# Locating the pressure at which Zn2Cd4TeS5 (P3m1) reaches a target volume per atom

Target: a volume per atom of 25.11 Å³ for Zn2Cd4TeS5 (P3m1), within 0.04 Å³. Variable: pressure. Method: PBE in the unnamed plane-wave code. The available settings are limited to 0, 0.5, 1 and 2 GPa.

The first run, at 0 GPa, gives 25.56 Å³. Pressure lowers the volume per atom. With the value too high, the next run uses 0.5 GPa and gives 25.33 Å³.

A straight line through the last two runs reaches the target at about 0.98 GPa. The nearest available setting, 1 GPa, gives 25.10 Å³. This is within tolerance. The search ends.